Using UPET and PET-OMat-S, we look for the biaxial strain in the (001) plane at which the calculated volume per atom of AlAs (zinc blende) equals 23.582 Å³, allowing a deviation of 0.040 Å³. Only -3, -2, -1 and 0 % are available as settings for the runs, and any answer must be chosen from among them.

At -3 %, where we start, the calculation gives 22.761 Å³. Since the value is too low and stretching a crystal usually gives it more volume, there is no need to test settings on the other side. The next run, at -1 %, produces 23.295 Å³. Fitting a straight line through the last two runs, we expect the target at about +0.1 %, so the next run is at 0 %, the nearest possible setting. It gives 23.554 Å³. That is close enough to the target of 23.582 Å³, and the search stops after three runs.